From a set of 10 films that contain cadmium, a crystal with a surface energy of 0.660 J/m² (tolerance 0.020 J/m²) is sought. The calculations are carried out with r2SCAN in the unnamed code, for one candidate at a time.

The following table lists the mean nearest-neighbour distance of the candidates, taken from previous calculations.

<table>
<tr><th>candidate</th><th>crystal structure</th><th>film</th><th>mean nearest-neighbour distance (Å)</th></tr>
<tr><td>Cd2SiO4(010)</td><td>Pbam</td><td>4.9 Å</td><td>1.8957</td></tr>
<tr><td>BaCdPF(100)</td><td>P4/nmm</td><td>10.9 Å</td><td>2.5902</td></tr>
<tr><td>Cd2Ag3BiO6(010)</td><td>C2/m</td><td>5.1 Å</td><td>2.0923</td></tr>
<tr><td>Be3CdSeS3(11-20)</td><td>R3m</td><td>5.4 Å</td><td>2.1379</td></tr>
<tr><td>Zn2Cd3Se2S3(11-20)</td><td>R3m</td><td>4.0 Å</td><td>2.3741</td></tr>
<tr><td>Cd4HgTe4Se(010)</td><td>Imm2</td><td>11.4 Å</td><td>2.7411</td></tr>
<tr><td>Cd3Hg2Se2S3(11-20)</td><td>R3m</td><td>8.6 Å</td><td>2.5135</td></tr>
<tr><td>In4CdSb4S(11-20)</td><td>R3m</td><td>4.5 Å</td><td>2.6864</td></tr>
<tr><td>CdPbAsP(010)</td><td>Cc</td><td>8.6 Å</td><td>2.5877</td></tr>
<tr><td>BeCdSn2P4(100)</td><td>I-4</td><td>8.5 Å</td><td>2.3353</td></tr>
</table>

Earlier results for films that contain cadmium show that those with a larger mean nearest-neighbour distance mostly have a lower surface energy. This trend guides the choice of the next candidate.

1. Be3CdSeS3(11-20) is taken as the starting candidate, and its surface energy is found to be 0.338 J/m².
2. With the value too low, Cd2SiO4(010) is chosen next for its smaller mean nearest-neighbour distance of 1.8957 Å. The calculation returns 1.488 J/m².
3. A linear estimate from the two most recent results places the target near a mean nearest-neighbour distance of 2.0701 Å. The closest remaining candidate is Cd2Ag3BiO6(010) (2.0923 Å), which yields 0.662 J/m².

This lies within the tolerance around the target of 0.660 J/m², so this crystal is the one sought. The search required three runs.